Task: find which of 15 crystals of three elements has a mean nearest-neighbour distance of 2.3649 Å, within 0.0300 Å. The mean nearest-neighbour distance is calculated for one candidate at a time, with PBE in VASP 6.6.1. The table lists the known mean atomic mass of each candidate.

| candidate | structure | mean atomic mass (u) |
|---|---|---|
| Al2Ga3P5 | R3m | 42 |
| ZrTiO4 | Pnc2 | 34 |
| Ta2AsP | Pc | 117 |
| MnRh2Sn | Heusler | 95 |
| WMoN2 | Cc | 77 |
| Ga3InSb4 | Pmm2 | 101 |
| VMoO5 | I4mm | 32 |
| Na2IrO3 | C2/m | 48 |
| Al6CuPt2 | I4/mmm | 68 |
| ZrPb3F10 | Pmmm | 64 |
| Be3AsP | Pmm2 | 27 |
| ZnAg2Ge | Heusler | 88 |
| Hg6PbSe7 | R3m | 140 |
| Al3BAs4 | Cm | 49 |
| Cu2AsF | P-4m2 | 55 |

In earlier results for crystals of three elements, mean atomic mass and mean nearest-neighbour distance mostly rise together. A higher mean atomic mass points to a larger mean nearest-neighbour distance. The next candidate is picked on that basis.

First candidate: Al3BAs4. Its mean nearest-neighbour distance is 2.2974 Å.

Too low, so we look for a higher mean atomic mass. Cu2AsF has 55 u. It gives 2.2325 Å.

The run on Cu2AsF did not follow the mean atomic mass trend. The result moved away from the target. The search goes on. To bring the value up, I go to a crystal with a higher mean atomic mass: Al6CuPt2 (68 u). It gives 2.5430 Å.

The last two results, on a straight line, point to a mean atomic mass of about 61 u. ZrPb3F10 (64 u) is nearest and gives 2.3592 Å.

That matches the target of 2.3649 Å. This is the crystal sought.